There are 11 crystals that contain zinc to choose from. We want one with a volume per atom of 30.112 Å³, give or take 0.600 Å³. Each candidate is calculated in turn with PET-OMAD-S in UPET. Here are the candidates with their mean atomic mass, which is already known.

| candidate | structure | mean atomic mass (u) |
|---|---|---|
| Zn2Cd4Se3S3 | P3m1 | 76.1 |
| Zn5SeS4 | R3m | 53.4 |
| ZnSiBi2 | I-42d | 127.9 |
| MgZnCd2S4 | P3m1 | 55.3 |
| LiZnPSe4 | I-4 | 59.9 |
| Mg3Zn4HgS8 | R3m | 49.5 |
| NaZnF3 | cubic perovskite | 29.1 |
| LiMg2Zn | Heusler | 30.2 |
| ZnCd3HgSe5 | Cc | 99.8 |
| CaZnO2 | P4/mmm | 34.4 |
| Zn2Hg2TeSe3 | Pm | 112.1 |

The choice follows a trend seen in earlier results for crystals that contain zinc. In these crystals, the volume per atom mostly rises with the mean atomic mass. A higher mean atomic mass usually means a larger volume per atom.

1. First up is Zn5SeS4, with a volume per atom of 19.825 Å³.
2. Too low. Zn2Hg2TeSe3 has a higher mean atomic mass, namely 112.1 u, so it comes next. It gives 26.820 Å³.
3. The result is below the target. We turn to a crystal with a higher mean atomic mass: ZnSiBi2, at 127.9 u. Its result is 30.115 Å³.

This is the crystal the search was looking for.